This search varies the pressure for H4SeC7 (Pbca). The target is a band gap of 2.52 eV, give or take 0.02 eV. The calculations use r2SCAN+rVV10 in the unnamed code. The runs are limited to 0, 1, 2 and 4 GPa.

At 2 GPa, the first run yields 2.40 eV. This is too low. One run does not show which way to go. A second run at 4 GPa gives 2.21 eV. Drawing a straight line through the last two results gives about 0.7 GPa. The nearest setting we can use is 1 GPa. There the value is 2.52 eV. This is close enough to the target of 2.52 eV. The search is complete.